We look for the share of Ta replaced by Fe that brings the mean nearest-neighbour distance of Ta (bcc) to 2.58 Å, allowing a deviation of 0.02 Å. Each run uses r2SCAN in GPAW 26.7.0. Runs are possible at 0, 25, 50 and 75 % and at no other setting.

Starting at 0 %, we obtain 2.87 Å. Next comes 25 %, which gives 2.75 Å. It is chosen because the first run, made at the extreme setting, gave a value that was too high, so only settings on the opposite side are left to try. The linear estimate from the last two runs is about 60 %. The closest setting we can use is 50 %, and there the result is 2.66 Å. A straight line through the last two runs reaches the target at about 72 %. The nearest available setting is 75 %, which gives 2.57 Å. No more runs are needed, since this result is within the tolerance of the target.